### Searching crystals of space group R3m that contain selenium for a wanted minimum direct gap

Among 12 crystals of space group R3m that contain selenium, we looked for one with a minimum direct gap of 2.2 eV, within 0.1 eV. The minimum direct gap was calculated with G0W0@PBE in VASP, candidate by candidate. The geometries came from an earlier relaxation with PBE+D3(BJ).

The mean atomic mass was already known for every candidate. It is listed below.

| candidate | mean atomic mass (u) |
|---|---|
| As2Te2Se | 96.80 |
| Al2TeSe | 65.13 |
| GaInSe2 | 85.62 |
| Sb3AsSe3 | 96.73 |
| Sb2Te2Se | 115.54 |
| HfSeS | 96.51 |
| ScAsTe2Se | 90.81 |
| SbAsTeSe2 | 96.44 |
| MoSe2 | 84.63 |
| ScBiTe2Se | 117.62 |
| BiSb3Te3Se3 | 119.40 |
| ScBiTeSe2 | 107.90 |

We relied on a trend seen in crystals of space group R3m that contain selenium. Where the mean atomic mass was higher, the minimum direct gap was mostly smaller. The next candidate was picked on that basis.

1. First came Sb2Te2Se. Its minimum direct gap was 0.2 eV.
2. The value fell short, so we moved to a lower mean atomic mass. Al2TeSe, at 65.13 u, gave 2.2 eV.

That result lay within the tolerance. This was the crystal looked for, found after two runs.